WSeS (Pm): adjusting biaxial strain in the (001) plane to reach a wanted minimum direct gap

The aim here is a minimum direct gap of 0.999 eV for WSeS (Pm), accurate to 0.010 eV, and the setting to vary is the biaxial strain in the (001) plane. All runs use PBE+rVV10L in VASP. The crystal structures were relaxed beforehand with PBE+D3(BJ). We should keep in mind that runs can only be made at the following settings: -3.6, -2.4, -1.2 and 0 %.

The first calculation is done at 0 %. It gives 1.144 eV. With the first run at one end of the range and its value too high, there is only one direction left to search. −1.2 % comes next and yields 1.072 eV. The straight line through the two most recent results crosses the target close to −2.4 %. So we run at −2.4 %, the nearest setting, and get 0.996 eV. The result is close enough to the target of 0.999 eV, and no further runs are needed.